Which of the crystals of space group I-4 has the wanted minimum direct gap

I looked for a crystal among 13 crystals of space group I-4 with a minimum direct gap of 4.53 eV within 0.10 eV, calculating one candidate at a time with PBEsol in VASP. The volume per atom for each candidate, from earlier calculations:

| candidate | volume per atom (Å³) |
|---|---|
| Hf2TaAlO8 | 10.34 |
| ZrHfSi2O8 | 9.69 |
| Zn4SiSnO8 | 12.37 |
| GaInAg2Te4 | 31.39 |
| AgAuRe2O8 | 13.48 |
| ScGaIn2N4 | 14.05 |
| ScAlIn2N4 | 13.75 |
| AlGaIn2P4 | 22.64 |
| SnPbS4 | 27.47 |
| ZnAg2SnS4 | 22.27 |
| CaMgW2O8 | 11.83 |
| BaMgWMoO8 | 13.65 |
| NaLaHfSnO6 | 12.97 |

The choice of candidates rests on earlier results for crystals of space group I-4: those with a larger volume per atom mostly have a smaller minimum direct gap.

First candidate: Hf2TaAlO8, giving 3.67 eV.

The value is too low, so a smaller volume per atom is needed. ZrHfSi2O8, at 9.69 Å³, gives 4.52 eV.

This crystal is the one being sought, so the search ends after two runs.